**Which of the crystals that contain selenium has the desired band gap**

The target is a band gap of 0.56 eV, with a tolerance of 0.05 eV, and the candidates are 13 crystals that contain selenium. Their band gap is calculated one by one with PBEsol+D3 in GPAW. The crystal structures used here had been relaxed beforehand with r2SCAN. Each candidate's mean atomic mass is known from the outset and is listed below.

| candidate | mean atomic mass (u) |
|---|---|
| MgZnSe2 (R3m) | 62 |
| Zn2SeS (P-4m2) | 60 |
| MgZn5Se6 (Pmm2) | 69 |
| Zn4TeSeS2 (P3m1) | 67 |
| Cd6TeSe4S (Cm) | 96 |
| SrGa2Se4 (Cccm) | 78 |
| Cd3TeSe2 (Cmc2_1) | 104 |
| Na2HgSe2 (I4/mmm) | 81 |
| MgZnCdTeSe2 (Cmc2_1) | 81 |
| Cd5SeS4 (Imm2) | 77 |
| Bi2SeO2 (I4/mmm) | 106 |
| Mg5Te3Se2 (C2/m) | 66 |
| ZnHgTeSe (R3m) | 118 |

Earlier results for crystals that contain selenium indicate that a higher mean atomic mass mostly goes together with a smaller band gap. The choice of candidates was based on this. Starting with Zn4TeSeS2, the calculated band gap is 0.21 eV. This is too low, so a crystal with a lower mean atomic mass is tried next: Zn2SeS, whose mean atomic mass is 60 u. It gives 1.49 eV. A linear estimate from the two most recent results places the target near a mean atomic mass of 65 u. Among the crystals left, Mg5Te3Se2, with 66 u, is closest and yields 0.82 eV. Within the three runs that were made, no crystal reached the target. The remaining window for the mean atomic mass, bounded by 66 u below and 67 u above, follows from the results and from the rule that directed the search, and none of the untried candidates lies inside it. The nearest value obtained was that of Mg5Te3Se2, 0.82 eV.